# Finding the share of As replaced by Sb at which InAs (zinc blende) reaches a target longitudinal speed of sound

We sought the share of As replaced by Sb at which the longitudinal speed of sound of InAs (zinc blende) reaches 3.574 km/s, within 0.030 km/s, using PBEsol calculations in VASP 6.6.1. Within this study, runs can be made at 0, 25, 50, 75 and 100 % and at no other setting.

At 0 %, the initial calculation yields 4.026 km/s. 50 % was tried next, because the first run, made at the end of the range of settings, gave a value that was too high and left candidates on one side only. It gave 3.716 km/s. Linear estimation from the last two results places the target near 73 %, so we ran 75 %, which yields 3.578 km/s. This lies within the tolerance, and the search for 3.574 km/s ended after three runs.